The task is to find the strain along [100] under uniaxial stress that brings the uniaxial stress of Ti2CN (P4/mmm) to 7.841 GPa, within 0.800 GPa. Each run is a calculation with PBEsol in VASP. Runs are possible only at the settings -1.6, -0.8, +0.8 and +1.6 %.

At -0.8 %, the calculation gives -4.064 GPa. The value so far is too low. We know that more stretching needs more tensile stress. This tells us which side to search. The next setting is +0.8 %, and it gives 3.935 GPa. From the last two points, a straight line predicts the target at roughly +1.58 %. We choose +1.6 %, which is closest. The result is 7.735 GPa. This is within the tolerance. The search ends here.